### Screening crystals that contain iodine by band gap

Which of these 13 crystals that contain iodine reaches a band gap of 2.3 eV, to within 0.1 eV? To find out, we run PBEsol calculations in GPAW, one crystal after another. Each candidate's mean nearest-neighbour distance is known from previous calculations and is listed below.

```
candidate    structure  mean nearest-neighbour distance (Å)
Rb2SI3Br3          R3m                                2.854
KSnI2Br         P4/mmm                                3.199
CsSnI2Br          Pmmm                                3.223
Tl2Ge2I3Br3         Cm                                2.778
CsSnI2Cl          Pmmm                                3.160
BaLaBiI8            C2                                3.259
ScPbSe2I         I-4m2                                2.764
CsPbIBr2          Imma                                3.229
RbLi2BiI6        Fm-3m                                3.354
K2SnPbIBr5        Pmmm                                3.112
KPtS6I            P312                                2.459
K3I2Br          P4/mmm                                3.562
TlCuI3        P6_3/mmc                                2.939
```

Among crystals that contain iodine, a larger mean nearest-neighbour distance has mostly gone with a larger band gap in earlier results, and the search uses this to choose candidates.

For ScPbSe2I, the first candidate, we get 0.9 eV. The result is below the target. Next is KSnI2Br, whose mean nearest-neighbour distance is larger at 3.199 Å, and it comes out at 0.0 eV. The rule of thumb did not hold for KSnI2Br, whose result moved away from the target. So mean nearest-neighbour distance alone does not decide it. We need to go up, so we try K3I2Br, whose mean nearest-neighbour distance of 3.562 Å is larger. The calculation gives 3.2 eV. A linear estimate from the last two results points to a mean nearest-neighbour distance of roughly 3.460 Å. We take RbLi2BiI6, at 3.354 Å the nearest one left, and obtain 2.4 eV. This crystal meets the target within the tolerance. The search took four runs in total.